**Searching crystals of two elements for a wanted density**

Among 10 crystals of two elements, which one has a density close to 6.43 g/cm³? We accept anything within 0.30 g/cm³. Each run is an LDA calculation in GPAW. We do know the mean atomic mass of every candidate. The table lists it:

```
candidate,structure,mean atomic mass (u)
Hf2Cu,I4/mmm,140.2
CuF,rock salt,41.3
AgPt,P-3m1,151.5
Hf2Ti7,Amm2,76.9
CaPb3,Cu3Au type,165.4
ScAg4,I4/m,95.3
Pd2Ge,P-62m,95.2
Ga3Ru,P4_2/mnm,77.6
TaSe2,CdI2 type,113.0
ScN,WC type,29.5
```

Among crystals of two elements, earlier results link the two properties. A higher mean atomic mass mostly comes with a higher density. That guides the next choice. The search begins with CaPb3. Its density is 9.98 g/cm³. The result is too high, so the next mean atomic mass should be lower. TaSe2 has 113.0 u. It gives 9.21 g/cm³. Above target. We go to Hf2Ti7, with its lower mean atomic mass of 76.9 u, and get 7.52 g/cm³. A linear estimate from the last two points says the mean atomic mass should be about 53.6 u. The closest remaining candidate is CuF, with 41.3 u. Its result is 6.41 g/cm³. This is close enough to 6.43 g/cm³. So this crystal is the one we wanted.